Mean nearest-neighbour distance as a selection criterion for crystals of space group I4/mmm

This entry seeks a crystal with a mean nearest-neighbour distance of 2.1109 Å, within 0.0500 Å, among 12 crystals of space group I4/mmm. Each candidate is calculated in turn with revTPSS, using VASP. For all candidates the mean atomic mass is available in advance:

| candidate | mean atomic mass (u) |
|---|---|
| SnPb4Te5 | 158.6 |
| Al2GaN3 | 27.6 |
| Ca2GeO4 | 31.0 |
| Hf2Au | 184.7 |
| Rb2K2Br2O | 60.7 |
| NbW2 | 153.5 |
| Ca2Bi | 96.4 |
| Na4AsI | 49.0 |
| Sc2AlN3 | 26.5 |
| Ta2VC3 | 74.8 |
| La2Sb | 133.2 |
| NiCu3 | 62.3 |

Among crystals of space group I4/mmm, a higher mean atomic mass has mostly gone with a larger mean nearest-neighbour distance in earlier results, and the choice is guided by this. Starting with Rb2K2Br2O, one obtains 2.9185 Å. The result exceeds the target. The next candidate is therefore Sc2AlN3, whose mean atomic mass is lower at 26.5 u, and it yields 2.1044 Å. That result is within the tolerance, and this crystal is therefore the one sought.